One candidate at a time, PET-OMAD-S calculations in UPET are used to find which of 10 crystals that contain nitrogen reaches a shear modulus of 42.3 GPa, to within 4.0 GPa.

Earlier calculations give the formation energy of all candidates. They are collected in the following table.

```
candidate          formation energy (eV/atom)
Sc3AlBN5 (Cm)                          -1.433
Zr2HfN3 (P-6m2)                        -1.930
Al2In6AsN7 (Cm)                        -0.200
Zr3CN (R3m)                            -1.222
HfTi2N3 (Immm)                         -1.936
Sc6AlInN8 (P-42m)                      -1.453
Ga7AsN6 (R3m)                          -0.427
TiMoCN (R3m)                           -0.871
ScAlGaIn3N6 (Cm)                       -0.588
YSc5N6 (P2/m)                          -2.033
```

In earlier results for crystals that contain nitrogen, the shear modulus is mostly lower where the formation energy is higher. This was taken as a guide for the search among crystals that contain nitrogen.

First run, ScAlGaIn3N6: shear modulus 58.7 GPa. Since the result is too high, Ga7AsN6 follows, its formation energy being higher at -0.427 eV/atom. It gives 58.9 GPa. Ga7AsN6 does not follow the rule of thumb: its result moved away from the target. Factors besides the formation energy matter. Search continued. Since the result is too high, Al2In6AsN7 follows, its formation energy being higher at -0.200 eV/atom. It gives 44.3 GPa. With this result the search ends, since this crystal is the one being looked for.